**Biaxial strain in the (0001) plane as a control on the band gap of MnBi2Te2Se2 (R3m)**

The task was to find the biaxial strain in the (0001) plane that brought the band gap of MnBi2Te2Se2 (R3m) to 0.348 eV, within 0.010 eV. Calculations were done with LDA in CP2K. All structures had first been relaxed with rev-vdW-DF2. Runs were possible only at -2, -1, 0, +1 and +2 %.

The first run, at 0 %, gave 0.479 eV. The value was above the target, and the direction was not yet known, so we tried -2 % next. This gave 0.570 eV. A straight line through the last two runs reached the target at about +2.9 %. The nearest available setting was +2 %, which gave 0.345 eV. It was within the tolerance, so the search stopped there.